### Co2RhRu (Cmmm): adjusting the biaxial strain in the (001) plane to match a given density

Let us find the biaxial strain in the (001) plane at which Co2RhRu (Cmmm) reaches a density of 10.958 g/cm³, to within 0.020 g/cm³. We try settings one at a time, calculating each with UPET 0.3.1 at the PET-OMat-S level. Keep in mind that results can be obtained for -0.8, 0, +0.8 and +1.6 % only, so those are the settings we can check.

The first run, at 0 %, gives 10.844 g/cm³. With the result too low, we use a piece of physics: stretching a crystal usually lowers its density. That puts the next setting at −0.8 %, and the calculation gives 10.972 g/cm³. We are within the tolerance now, and the search stops.